# A crystal with a chosen mean nearest-neighbour distance among crystals that contain gallium

Task: among 10 crystals that contain gallium, find one with a mean nearest-neighbour distance of 2.76 Å, within 0.03 Å. Method: MACE-MPA-0. Program: MACE 0.3.16. One candidate per run. For every candidate, the mean atomic mass is known in advance. It is listed below.

| candidate | structure | mean atomic mass (u) |
|---|---|---|
| Ga4As3P | R3m | 66.8 |
| Sc2GaInO6 | R-3 | 37.0 |
| Al2GaAs2P | I-4m2 | 50.8 |
| Ga2SiGeO7 | Cm | 32.0 |
| Y3Sc2GaN6 | P3m1 | 42.5 |
| GaInTe3 | R3c | 113.5 |
| Sc3Ga2InN6 | Cm | 39.4 |
| Al2GaInO6 | R3 | 33.5 |
| GaInAg2O4 | P2/m | 58.0 |
| ScNbGa2 | P4/mmm | 69.3 |

Earlier data on crystals that contain gallium: mean atomic mass and mean nearest-neighbour distance mostly rise together. So a higher mean atomic mass points to a larger mean nearest-neighbour distance. This guides the selection.

Start with Ga2SiGeO7. The run gives 1.73 Å. Too low. So the next candidate has a higher mean atomic mass. This is GaInTe3, at 113.5 u. Result: 2.75 Å. It matches 2.76 Å within the tolerance. The search ends with this crystal.